GaCuS2 (P3m1): finding the biaxial strain in the (0001) plane that gives the wanted mean nearest-neighbour distance

The task: find the biaxial strain in the (0001) plane at which GaCuS2 (P3m1) has a mean nearest-neighbour distance of 2.241 Å, within 0.001 Å. We use PET-OMat-S in UPET 0.3.1 for each run. Pick from -3, -2, -1 and 0 %. Those are the only settings we can run.

The first try is at 0 %, and it gives 2.263 Å. With the value too high, we look to what we know: stretching a crystal usually moves its atoms apart. This points to −2 %, which gives 2.249 Å. A straight line through the last two points meets the target at roughly −3.1 %. So we try −3 % next. The result is 2.241 Å. The search ends here, after three runs, since this result meets the target within the tolerance.